This search looked for an electron affinity of 3.94 eV, within 0.08 eV, among 13 films with (11-20) faces. The electron affinity was computed candidate by candidate with r2SCAN+rVV10 in the unnamed code.

For reference, the candidates' band gaps from earlier calculations were as follows.

| candidate | crystal structure | film | band gap (eV) |
|---|---|---|---|
| MgZnO2(11-20) | R3m | 6.5 Å | 2.348 |
| In2O3(11-20) | R-3c | 11.0 Å | 1.060 |
| ZnInAsTe(11-20) | R3m | 10.7 Å | 1.139 |
| CaClF(11-20) | P6_3/mmc | 7.9 Å | 6.115 |
| SrTa2O6(11-20) | P-31m | 10.6 Å | 4.678 |
| Al3GaP2N2(11-20) | P3m1 | 7.0 Å | 1.798 |
| LiNbO3(11-20) | R3c | 7.7 Å | 3.314 |
| ZnMoN2(11-20) | P6_3/mmc | 4.3 Å | 0.251 |
| MgZn2Te3(11-20) | P3m1 | 4.4 Å | 2.996 |
| SiC2(11-20) | P3m1 | 8.8 Å | 0.148 |
| Zn2AsBr(11-20) | R3m | 10.1 Å | 1.223 |
| Si2Sn(11-20) | P3m1 | 4.1 Å, H-capped | 2.241 |
| Sc2Tl5Bi3Te10(11-20) | – | 11 Å, Sc at the surface | 0.704 |

Earlier results for films with (11-20) faces showed that those with a larger band gap mostly had a smaller electron affinity. This trend guided the choice of candidates.

Candidate 1, SiC2(11-20), gave an electron affinity of 4.89 eV. Too high. A larger band gap was sought, and Al3GaP2N2(11-20), at 1.798 eV, gave 3.74 eV. A straight line through the last two results put the target at a band gap of about 1.511 eV. Of the remaining candidates, Zn2AsBr(11-20) came nearest (1.223 eV) and gave 3.99 eV. The match was found here, after three runs.